The biaxial strain in its plane at which the band gap of CoCl2 (single layer) reaches 0.221 eV, within 0.006 eV, was determined by calculations with PBE in SIESTA. No runs can be made at settings other than 0, +1.2, +2.4 and +3.6 %.

A first run was made at 0 % and gave 0.183 eV. Since the first run already used an extreme setting and its value came out too low, the search could only continue in one direction. The next run was made at +2.4 %, which gave 0.266 eV. By a linear estimate through the last two runs, about +1.1 % would be needed. At +1.2 %, the nearest setting available, 0.225 eV was obtained. The tolerance is met by this value, so the search was concluded.